The aim here is to find the biaxial strain in the (001) plane at which the in-plane stress of Al3AsN2 (I-4m2) reaches -2.11 GPa, to within 0.20 GPa. This was done with calculations using r2SCAN in the unnamed plane-wave code. Because the available runs cover just -1.5, -0.75, +0.75 and +1.5 %, the question can only be answered to the resolution of these settings.

The search began with a run at -0.75 %, giving -1.08 GPa. It is known that more stretching needs more tensile stress. As the result up to this point was too high, this pointed towards -1.5 %, which gave -2.11 GPa. This is within the tolerance, so the search ended here.